The maximum zone-centre phonon frequency without LO shift of crystals of three elements and the search for a target value

Among 10 crystals of three elements, the one with a maximum zone-centre phonon frequency without LO shift of 434.48 cm⁻¹, within 20.00 cm⁻¹, is sought. The maximum zone-centre phonon frequency without LO shift is calculated for one candidate at a time, with LDA in VASP.

The mean nearest-neighbour distance of each candidate is known from earlier calculations. The values are listed below.

\begin{tabular}{lr}
\hline
candidate & mean nearest-neighbour distance (Å) \\
\hline
NaCdCl3 (cubic perovskite) & 2.741 \\
TiMnCo2 (Heusler) & 2.458 \\
AlGa2N3 (P-3m1) & 2.057 \\
In2CdTe4 (I-4) & 2.786 \\
LaAlO3 (R-3c) & 2.002 \\
Gd2SO2 (P-3m1) & 2.383 \\
Co2CuSn (Heusler) & 2.511 \\
Li2GaRh (F-43m) & 2.534 \\
MgTiO3 (R-3) & 1.889 \\
ZnCdO2 (P-4m2) & 2.036 \\
\hline
\end{tabular}

Earlier results for crystals of three elements show that those with a larger mean nearest-neighbour distance mostly have a lower maximum zone-centre phonon frequency without LO shift. This is used to guide the choice.

The first choice is NaCdCl3, with a result of 289.42 cm⁻¹. The value is too low. The next candidate, Li2GaRh, has a smaller mean nearest-neighbour distance (2.534 Å). For it, 451.25 cm⁻¹ is obtained. The crystal sought has therefore been found.